Finding the pressure that gives ZnSnO3 (R32) the wanted density

Goal: find the pressure at which the density of ZnSnO3 (R32) is 6.699 g/cm³, give or take 0.010 g/cm³. The calculations are done with MACE-MPA-0 in MACE. Only a fixed set of settings is available for runs, namely 0, 2.5, 5 and 7.5 GPa.

At 0 GPa, the first calculation gives 6.508 g/cm³. Running 2.5 GPa next gives 6.608 g/cm³. The choice of side comes from the fact that pressure raises the density, and the value before it was too low.

A linear estimate based on the last two runs lands at about 4.8 GPa. The run at the nearest setting, 5 GPa, gives 6.702 g/cm³. This falls inside the tolerance, so the search is finished.